The task: find the pressure that gives Cu3SbS4 (I-42m) a mean nearest-neighbour distance of 2.271 Å, within 0.004 Å. We calculate with PET-MAD-S 1.6 in UPET 0.3.1. We restrict the search to the settings we can compute, which are 0, 4, 8 and 12 GPa.

At 0 GPa the calculation gives 2.307 Å. Here pressure usually brings the atoms closer together. Our result is too high, so 4 GPa is the sensible next step. It yields 2.271 Å. The result is within the tolerance, so no further run is needed.